Using Quantum ESPRESSO and LDA, the minimum direct gap of 9 crystals of space group R3m is calculated one candidate at a time until a value of 0.201 eV within 0.050 eV is found. Structural relaxation had been carried out separately, with r2SCAN, prior to these calculations. Known values of mean atomic mass for all candidates are given in the following table.

<table>
<tr><th>candidate</th><th>mean atomic mass (u)</th></tr>
<tr><td>Sc3In2N5</td><td>43.5</td></tr>
<tr><td>Al3Ga2AsP4</td><td>41.9</td></tr>
<tr><td>Al5Sb2P3</td><td>47.1</td></tr>
<tr><td>InSiP</td><td>58.0</td></tr>
<tr><td>Al2Ga2Sb3As</td><td>79.2</td></tr>
<tr><td>GaInN2</td><td>53.1</td></tr>
<tr><td>Si9Ge</td><td>32.5</td></tr>
<tr><td>RbGeI3</td><td>107.8</td></tr>
<tr><td>Sc3AlInN5</td><td>34.7</td></tr>
</table>

The choice is guided by earlier results for crystals of space group R3m, in which a higher mean atomic mass mostly came with a smaller minimum direct gap. For Al5Sb2P3, the first candidate, a minimum direct gap of 0.478 eV is obtained. With the result too high, GaInN2 is calculated next, as its mean atomic mass of 53.1 u is higher. The value obtained is 0.191 eV. The crystal sought is thereby found, and no further candidates are examined.